Which of the crystals of space group Cm meets a target bulk modulus?

Among 9 crystals of space group Cm, we seek one with a bulk modulus of 60 GPa to within 6 GPa, calculating the bulk modulus with PET-OMat-S in UPET for one candidate at a time. The candidates are listed below together with their mean nearest-neighbour distance, as obtained in earlier calculations.

<table>
<tr><th>candidate</th><th>mean nearest-neighbour distance (Å)</th></tr>
<tr><td>Al3In2Sb3As2</td><td>2.62</td></tr>
<tr><td>SiGe11</td><td>2.47</td></tr>
<tr><td>AlGa6In5Sb9As3</td><td>2.65</td></tr>
<tr><td>MgZn2Cd2CoO6</td><td>2.03</td></tr>
<tr><td>ZnBe2CdTe4</td><td>2.53</td></tr>
<tr><td>Ta3NbAsP3</td><td>2.55</td></tr>
<tr><td>Al5GaSb3P3</td><td>2.47</td></tr>
<tr><td>Si4SnC5</td><td>1.91</td></tr>
<tr><td>Ge4TeSe2S5</td><td>2.48</td></tr>
</table>

Earlier results for crystals of space group Cm indicate that those with a larger mean nearest-neighbour distance mostly have a lower bulk modulus, and this trend guides the choice of candidates.

We begin with ZnBe2CdTe4, for which the bulk modulus is 47 GPa.

As this falls short of the target, a crystal with a smaller mean nearest-neighbour distance is chosen next: SiGe11, with 2.47 Å, which gives 58 GPa.

The result agrees with 60 GPa within the tolerance, so this crystal is the one sought.